The task: find the strain along [001] under uniaxial stress at which B2PN (P-4m2) has a band gap of 2.858 eV, to within 0.010 eV. We compute with GFN1-xTB in tblite. Runs are possible at -1, -0.5, 0, +0.5 and +1 %, and at no other setting.

The search begins at 0 %, which gives 2.771 eV. The result lies below the target. To find the direction, we run at -0.5 %, which yields 2.824 eV.

The linear estimate from the last two runs points to about -0.82 %. We run at -1 %, the closest available setting, and obtain 2.876 eV. The target 2.858 eV lies between the results for -1 % and -0.5 %, which are neighbouring settings, but neither result falls within the tolerance. The closest is -1 %, with 2.876 eV. A straight line between the two results reaches the target at about -0.83 %.